The aim of this series is to determine at which strain along [100] under uniaxial stress the volume per atom of Hf2VPtSi4 (Pm) reaches 15.914 Å³, within 0.005 Å³. Calculations with r2SCAN in VASP 6.6.1 are used to answer this. It should be noted that results can be obtained only at -1, 0, +1 and +2 %.

The initial run was made at 0 % and produced 15.936 Å³. Because stretching a crystal usually gives it more volume, a value that is too high indicates which side of the range to pursue. The run at -1 % was chosen on that basis and yields 15.911 Å³. The result is within the tolerance, so no further runs are required.